# Crystals with the Heusler structure: screening for a given net spin moment per atom

The question is which of 12 crystals with the Heusler structure has a net spin moment per atom of 0.437 μB, within 0.030 μB. I calculated candidates one at a time using PBEsol in SIESTA 5.4.2.

From earlier calculations I have the density of states near the Fermi level for every candidate:

| candidate | DOS within 0.2 eV of the Fermi level (states/eV per atom) |
|---|---|
| NiPt2Ru | 1.294 |
| LaTiPt2 | 1.301 |
| CrRu2Si | 0.391 |
| MnAlAu2 | 0.393 |
| MnNi2Sn | 0.627 |
| MnAu2Sn | 0.295 |
| AlNi2Ru | 1.414 |
| MnGaCo2 | 0.567 |
| MnCo2Si | 0.301 |
| MnGaRh2 | 0.655 |
| CrCo2Ge | 0.618 |
| MnAlNi2 | 0.659 |

For crystals with the Heusler structure, earlier results point to a pattern: a higher density of states near the Fermi level usually comes with a smaller net spin moment per atom. That is what I went by here. First candidate: CrRu2Si, with 0.502 μB. Above the target, so I went to a higher density of states near the Fermi level. MnAlAu2 (0.393 states/eV per atom) gives 0.971 μB. MnAlAu2 broke the rule of thumb, moving away from the target, so density of states near the Fermi level is only a rough guide. The search continued. To bring the value down I chose NiPt2Ru, with a higher density of states near the Fermi level (1.294 states/eV per atom). It gives 0.440 μB. That is close enough to 0.437 μB, so the search ends with this crystal.